Among 13 crystals that contain tellurium, the one with a band gap of 1.331 eV, within 0.090 eV, was sought. The band gap was calculated for one candidate at a time with TASK in GPAW 26.7.0. Relaxation of the crystal structures had been carried out with PBEsol before these calculations.

The mean atomic mass of each candidate is already known and is listed below.

| candidate | structure | mean atomic mass (u) |
|---|---|---|
| ZnTe | zinc blende | 96 |
| Zn2HgTe2Se | I-4m2 | 111 |
| Be2Cd2TeSe3 | P3m1 | 76 |
| Zn6Te5Se | P3m1 | 92 |
| KLiZnTe2 | I-4m2 | 73 |
| K3TeF | Pm-3m | 53 |
| Au2HgSiTe3S | Cm | 130 |
| GePb2Te3 | P3m1 | 145 |
| KLiCdTe2 | I-4m2 | 83 |
| Zn4Te2SeS | Amm2 | 78 |
| KLiHgTe2 | I-4m2 | 100 |
| BaTe | rock salt | 132 |
| Ba3TeO2 | I4/mmm | 95 |

Earlier results for crystals that contain tellurium show that those with a higher mean atomic mass mostly have a smaller band gap. This relation was used to guide the choice of candidates. First, KLiZnTe2 was calculated, yielding a band gap of 3.035 eV. The target having been exceeded, Zn2HgTe2Se was chosen for its higher mean atomic mass of 111 u. Its calculation gave 1.322 eV. This crystal was therefore identified as the one sought, after two runs.